We search 14 crystals of two elements for a crystal with a Fermi velocity of 7.412 ×10⁵ m/s, accepting deviations up to 0.300 ×10⁵ m/s. Each candidate is calculated separately with WC in SIESTA.

The starting point is the volume per atom of the candidates, taken from earlier calculations and given in the following table.

```
candidate     structure  volume per atom (Å³)
SrPb               Cmcm                  35.5
InPt3        Cu3Au type                  16.1
LiAl2          fluorite                  18.1
LiSi2         CdI2 type                  18.3
VC              WC type                   9.2
GaSi              I-4m2                  16.9
Mn3Ge        Cu3Au type                  11.8
TaAs          NiAs type                  17.2
ZrAs        zinc blende                  27.0
Li3Pb             Fm-3m                  18.6
GaFe3        Cu3Au type                  11.8
FeCo3              Cmmm                  10.7
Zn2Sn      antifluorite                  21.2
NaCd               Pmmn                  23.9
```

Since earlier results for crystals of two elements show a higher Fermi velocity mostly accompanying a larger volume per atom, this relation serves as a guide in the search. As the first candidate we take LiSi2. Its Fermi velocity comes out at 5.593 ×10⁵ m/s. Since the result lies below the target, we turn to a crystal with a larger volume per atom, namely Zn2Sn at 21.2 Å³. It gives 11.397 ×10⁵ m/s. The straight line through the last two results hits the target near 19.2 Å³ in volume per atom. Of the crystals left, Li3Pb is nearest, with 18.6 Å³. It comes out at 8.252 ×10⁵ m/s. In total, three runs were carried out, and the search ends without locating the wanted crystal. From the trend in the results and the guiding rule, its volume per atom ought to lie between 18.3 Å³ and 18.6 Å³, but the remaining candidates all fall outside this window. The nearest value found belongs to Li3Pb and amounts to 8.252 ×10⁵ m/s.